Finding a target formation energy among crystals that contain aluminium

Target: a formation energy of -0.375 eV/atom, within 0.090 eV/atom, among 11 crystals that contain aluminium. Calculations are PBE in the unnamed plane-wave code, one candidate per run.

I collected the volume per atom of the candidates from earlier calculations:

```
candidate      structure  volume per atom (Å³)
AlGa2N3               R3                11.385
AlGaIn2Sb4            Cm                33.140
AlAgSe2            I-42d                25.264
TiNbAl2Co4          R-3m                12.845
La2Y2Al2O9          P3m1                13.311
Mg2TaAlO6          Fm-3m                11.117
Al3In3SbAs2P3         Pm                25.739
Y4AlGaN6              Cm                15.571
AlGaCo2Cu2As2       P2_1                14.110
Al2SbAs2P             Cm                25.099
Sr4Al2PN            Amm2                29.337
```

Among crystals that contain aluminium, a larger volume per atom has mostly gone with a higher formation energy in earlier results, so I let that guide the choice.

The first candidate is AlAgSe2, and its formation energy comes out as -0.621 eV/atom.

That falls short, so I went to a larger volume per atom with Al3In3SbAs2P3 (25.739 Å³): -0.329 eV/atom.

That matches -0.375 eV/atom within tolerance, so I have my crystal.